A search over the biaxial strain in the (0001) plane for a chosen mean nearest-neighbour distance of AlGaO3 (R3c)

Using PET-OMat-S in UPET 0.3.1, we seek the biaxial strain in the (0001) plane for which the mean nearest-neighbour distance of AlGaO3 (R3c) comes to 1.8877 Å, allowing a tolerance of 0.0020 Å. Only the settings -1.2, 0, +1.2 and +2.4 % were available for the calculations, and any answer must be drawn from them.

The search opens with a run at 0 %, which gives 1.9004 Å.
The value so far was too high. Because stretching a crystal usually moves its atoms apart, the next run used -1.2 %, which gave 1.8875 Å.
The result falls within the tolerance, which ends the search after two runs.
Interpolated between the calculated settings, the point giving exactly 1.8877 Å lies at about -1.18 %.